Finding a target longitudinal speed of sound among crystals that contain yttrium

I looked among 10 crystals that contain yttrium for a longitudinal speed of sound of 6.30 km/s, within 0.20 km/s. The longitudinal speed of sound was calculated for one candidate after another, with MACE-MPA-0+D3(BJ) in MACE 0.3.16. The mean atomic mass of each candidate is already known and is listed below.

```
candidate	mean atomic mass (u)
YSc2N3 (Immm)	36.81
Y2AlInN4 (R3m)	46.96
LaYSc2O6 (P-3m1)	41.37
Y2GaInO6 (R3)	45.83
YScHf2O7 (C2)	54.80
YSc9Ga2N12 (C2/m)	33.38
YGaO3 (C2/m)	41.33
Y2InN3 (C2/m)	55.78
Y5Sc3In4N12 (I-4m2)	50.28
Y2Cu2SeSO2 (Imma)	55.99
```

I relied on a trend seen in earlier results for crystals that contain yttrium: where the mean atomic mass is higher, the longitudinal speed of sound mostly falls.

1. A first run for Y2Cu2SeSO2 gives 4.53 km/s.
2. Too low, so I looked for a lower mean atomic mass and took Y2GaInO6 (45.83 u). The result is 6.33 km/s.

This is the crystal sought, with a value that matches 6.30 km/s within the tolerance.